Among 11 films that contain tellurium, I looked for one with an ionisation energy of 6.041 eV, within 0.050 eV, calculating one at a time with r2SCAN in the unnamed code. Earlier calculations already give the band gap of every candidate, listed below.

```
candidate          crystal structure    film  band gap (eV)
CdPb4Te5(110)                   I4/m  14.2 Å           0.92
Ga2In2Te5S(010)                   Cm   4.2 Å           1.61
Cd2TeSe(11-20)                  P3m1   9.1 Å           1.93
MgCdTe2(11-20)                  P3m1   4.6 Å           3.07
SrCaTe2(110)                  P4/mmm  12.9 Å           2.23
Ag2GeTeS2(010)                  Imm2  11.9 Å           0.52
Mg2CdHgTe4(11-20)               P3m1   9.2 Å           1.99
LaBiTeO2(100)                   I4mm   6.1 Å           0.41
Cu2GeTeS2(100)                  Imm2   7.8 Å           0.53
Sn2Te5(100)                     C2/m  11.7 Å           1.00
Sc2TeS2(010)                    Immm   5.1 Å           2.02
```

Among films that contain tellurium, a larger band gap has mostly gone with a higher ionisation energy in earlier results. That steered which candidate I picked next.

1. Ga2In2Te5S(010) came first and gave 5.820 eV.
2. Too low, so I picked Cd2TeSe(11-20), whose band gap of 1.93 eV is larger. Its result was 5.846 eV.
3. To bring the value up, I chose Sc2TeS2(010), with a larger band gap of 2.02 eV, and it gave 5.875 eV.
4. The value was below the target. Going to a larger band gap meant SrCaTe2(110), at 2.23 eV, which gave 4.795 eV.
5. That moved away from the target. So for SrCaTe2(110) the band gap alone doesn't decide it. Since the result was too low, I moved to a crystal with a larger band gap, MgCdTe2(11-20) (3.07 eV), and got 6.065 eV.

That puts it within the tolerance, so I stopped the search with this crystal.